At which biaxial strain in the (001) plane does the density of FePd6Sb (P4/mmm) come to 11.216 g/cm³, to within 0.020 g/cm³? This question is addressed through PBEsol calculations carried out in Quantum ESPRESSO 7.5. The available settings are limited to -1.5, 0, +1.5 and +3 %, and calculations at intermediate values are not possible.

The initial run was made at 0 % and produced 11.287 g/cm³.

The value obtained so far is too high. Since stretching a crystal usually lowers its density, the next run was made at +3 %, which gives 11.085 g/cm³.

A straight line through the last two runs reaches the target at about +1.1 %. The nearest available setting is +1.5 %, which gave 11.175 g/cm³.

Although the target of 11.216 g/cm³ lies between the results of the neighbouring settings 0 % and +1.5 %, neither result is within the tolerance, and the search concludes here. The closest is +1.5 %, with 11.175 g/cm³. A linear estimate between the two results puts the target near +1.0 %.